# Search among crystals of four elements for a set formation energy

Which of these 11 crystals of four elements has a formation energy of −1.29 eV/atom, within 0.10 eV/atom? We calculate the formation energy one candidate at a time, using vdW-DF-C09 in SIESTA. The candidates and their mean nearest-neighbour distance, as found in earlier calculations, are as follows.

```
candidate           mean nearest-neighbour distance (Å)
Sr2PtS2O2 (Imm2)                                   2.27
BaTiAl2O6 (P4/mmm)                                 1.99
InSi2SbO8 (I-4m2)                                  1.73
GaIn3Sb2As2 (R3m)                                  2.66
Ba2SrTi3O9 (Cm)                                    2.08
Ca2NbPbO6 (P4/mmm)                                 2.20
BaZrAl2O6 (P4/mmm)                                 2.01
Sr2MgWSe6 (I4/m)                                   2.65
Sr2HfPbO6 (P4/mmm)                                 2.24
ScNbP2Cl2 (Pm)                                     2.50
InBSbAs (R3m)                                      2.32
```

Earlier results for crystals of four elements show that a larger mean nearest-neighbour distance mostly goes with a higher formation energy. This guides the choice. BaZrAl2O6 is calculated first and gives −3.24 eV/atom. The value falls short. A crystal with a larger mean nearest-neighbour distance should help. ScNbP2Cl2, at 2.50 Å, gives −1.23 eV/atom. This is the crystal in question, and the search is done.